Task: find which of 10 crystals of space group C2/m has a minimum direct gap of 0.56 eV within 0.04 eV, calculating the minimum direct gap with r2SCAN+rVV10 in VASP for one candidate at a time. All structures had been relaxed with PBE+D3(BJ) first. Already available for all candidates is the mean atomic mass:

| candidate | mean atomic mass (u) |
|---|---|
| HfSnSe4 | 102.2 |
| ZnPS3 | 38.5 |
| Hf2SnS6 | 74.2 |
| HfSnS4 | 70.9 |
| Bi2Sb2Te3S3 | 114.0 |
| GaAuCl4 | 68.1 |
| TiSn2S6 | 53.1 |
| ZrHf4S10 | 75.1 |
| HfPtS4 | 83.6 |
| As2Te3 | 106.5 |

In earlier results for crystals of space group C2/m, mean atomic masses and minimum direct gaps mostly move in opposite directions, a higher mean atomic mass going with a smaller minimum direct gap. This guides the choice.

The first run, for Bi2Sb2Te3S3, gives 0.31 eV. The result is too low. As2Te3, with the lower mean atomic mass of 106.5 u, follows and gives 0.56 eV. This crystal is therefore the answer, found after two runs.